### A search through crystals of space group P3m1 that contain oxygen for a wanted effective electron mass

In this section I try to find which of 12 crystals of space group P3m1 that contain oxygen has an effective electron mass of 0.637 mₑ to within 0.040 mₑ, calculating the effective electron mass of one candidate after another with PBEsol in the unnamed code.

For each of the candidates, the minimum direct gap had already been calculated previously, and the values are listed below.

```
candidate  minimum direct gap (eV)
Zn2GeO3                        0.8
LaY3O6                         4.2
SiGe2SnO8                      2.7
SiGe2PbO8                      1.3
LaLu3O6                        4.0
LaY2GaO6                       2.2
ZrSi2SnO8                      3.2
Mg2ZnCdO4                      0.9
CaZn5O6                        0.8
Si3CO8                         5.1
LaSc3O6                        3.6
ZrSiSn2O8                      2.9
```

Previous results for crystals of space group P3m1 that contain oxygen reveal a tendency for a larger minimum direct gap to accompany a larger effective electron mass, and the candidates were chosen with this in mind. Starting with LaLu3O6, the effective electron mass comes out as 1.569 mₑ. The value is above the target, so the search moves to a candidate with a smaller minimum direct gap. This is Mg2ZnCdO4, whose minimum direct gap is 0.9 eV, and it gives 0.227 mₑ. Drawing a straight line through the last two results, the target would be reached at a minimum direct gap of about 1.8 eV, so the nearest remaining candidate, LaY2GaO6 (2.2 eV), was calculated next and gives 0.639 mₑ. That is within the tolerance, which identifies this crystal as the one being searched for.